### Search over the biaxial strain in the (001) plane for a target mean nearest-neighbour distance of LaAlO3 (cubic perovskite)

The biaxial strain in the (001) plane at which the mean nearest-neighbour distance of LaAlO3 (cubic perovskite) reaches 2.0527 Å, within 0.0010 Å, is sought by calculations with optB86b-vdW in VASP. Calculations are available for -2, -1, 0, +1 and +2 % only.

At +1 %, the first run yields 2.0551 Å.

The result is too high, and stretching a crystal usually moves its atoms apart. The next setting is therefore 0 %, for which 2.0521 Å is obtained.

With this, the tolerance is satisfied. In total, two runs were made.

Interpolation between the runs places exactly 2.0527 Å at about +0.20 %.